I had 14 crystals that contain calcium and wanted one with a volume per atom of 12.632 Å³, give or take 0.600 Å³. Using PBEsol in VASP, I calculated the volume per atom for one candidate after another.

For every candidate, the mean atomic mass is already known:

| candidate | mean atomic mass (u) |
|---|---|
| Ca2ScReO6 (Fm-3m) | 41 |
| Ca2AsF (P-3m1) | 44 |
| SrCaTiMnO6 (Pmmm) | 33 |
| CaAlCd (P-62m) | 60 |
| CaPb3Te4 (Pm-3m) | 147 |
| CaNbNO2 (P4mm) | 36 |
| Ca2TiSnO6 (R3) | 34 |
| SrCaTiPtO6 (I-4) | 47 |
| CaMn2AsP (I4mm) | 51 |
| CaSn3Se4 (Pm-3m) | 89 |
| CaRh2Si2 (I4/mmm) | 60 |
| SrCaTi2O6 (Fm-3m) | 32 |
| Ca3SnSe4 (Pm-3m) | 69 |
| Ca2Sn3Pb3 (P-4m2) | 132 |

For crystals that contain calcium, earlier results show a clear tendency: a higher mean atomic mass mostly comes with a larger volume per atom. I let this guide the choice. The first candidate is CaNbNO2, and its volume per atom comes out as 13.374 Å³. That is too high, so next comes a crystal with a lower mean atomic mass: SrCaTi2O6, with 32 u. It gives 11.599 Å³. Falling short of the target, I turned to a crystal with a higher mean atomic mass, Ca2TiSnO6 at 34 u. It gives 12.695 Å³. So this is the crystal the search was meant to find.